Task: among 8 crystals with the zinc-blende structure, find one with a density of 5.8 g/cm³, within 0.1 g/cm³. Method: PBEsol. Program: the unnamed code. One candidate per run.

Known mean atomic mass of the candidates:

```
candidate	mean atomic mass (u)
AlN	20.5
GaN	41.9
CuCl	49.5
YbO	94.5
InN	64.4
MoS	64.0
BN	12.4
BiSb	165.4
```

Guide for the search: in earlier results for crystals with the zinc-blende structure, the density is mostly higher where the mean atomic mass is higher. The first candidate, CuCl, gives 4.4 g/cm³. Below the target. Next candidate: YbO, with a higher mean atomic mass of 94.5 u. Result: 9.3 g/cm³. A straight line through the last two results puts the target at a mean atomic mass of about 62.4 u. Of the candidates left, MoS comes nearest with 64.0 u, and it gives 5.8 g/cm³. This is the crystal we were looking for. No further candidate is needed.